Finding the pressure that gives Ti3Al (P6_3/mmc) a chosen mean nearest-neighbour distance

The task is to find the pressure at which Ti3Al (P6_3/mmc) has a mean nearest-neighbour distance of 2.7466 Å. A result within 0.0020 Å counts. We use LDA in ABINIT. The available settings are 0, 1.5, 3 and 4.5 GPa. No values in between can be computed here.

First try: 0 GPa. This gives 2.7576 Å. Physics tells us that pressure usually brings the atoms closer together. The value is too high, so we step to 1.5 GPa. The result is 2.7467 Å. That meets the tolerance. No further runs are needed.